PtSe2 (single layer): determination of the biaxial strain in its plane required for a specified minimum direct gap

This memo sets out a search for the biaxial strain in its plane giving PtSe2 (single layer) a minimum direct gap of 1.41 eV within 0.01 eV, using PBEsol calculations in Quantum ESPRESSO. The settings that can be calculated are -0.75, 0, +0.75 and +1.5 %. Values in between cannot be run.

A first calculation at 0 % yields 1.56 eV. This is too high, and a single run does not show which way to go, so a second run was made at −0.75 %. It gives 1.57 eV. The last step went the wrong way, so the next run was at +1.5 %, on the other side. It gives 1.41 eV. That lies within tolerance, and no further runs are needed.